Here we search 10 crystals of space group Cmm2 for one whose volume per atom comes to 16.495 Å³ within 0.400 Å³. Calculations with PBEsol in VASP are run for one candidate at a time. We do not need to calculate the mean atomic mass, because it is already known for all candidates, and the table lists it.

| candidate | mean atomic mass (u) |
|---|---|
| MnFe2NiB2 | 41 |
| TaW | 182 |
| ZrCo3Ni3Si6 | 47 |
| Zr2SiGeO8 | 34 |
| AlGa3P2N2 | 41 |
| MnFe2PdB2 | 49 |
| MnFe2PtB2 | 64 |
| In2B2SbP3 | 58 |
| Zr2HfTa5Si4 | 115 |
| TaAu3Te2Se2 | 148 |

To choose among the candidates, we relied on a trend seen in earlier results for crystals of space group Cmm2: a higher mean atomic mass mostly goes with a larger volume per atom.

The calculation for TaAu3Te2Se2, the first candidate, gives 28.342 Å³. The result is above the target. Following the rule of thumb, we turn to a lower mean atomic mass and try ZrCo3Ni3Si6 (47 u), which gives 11.863 Å³. From a linear estimate based on the last two results, a mean atomic mass of about 75 u should reach the target. The best match left is MnFe2PtB2, at 64 u, which gives 9.699 Å³. Against the rule of thumb, MnFe2PtB2 takes us further from the target. The mean atomic mass is clearly not the whole story, but the search goes on. We need to bring the value up, so the next crystal should have a higher mean atomic mass. We pick Zr2HfTa5Si4 (115 u) and get 16.710 Å³. This is the crystal we were looking for, so the search ends here after four runs.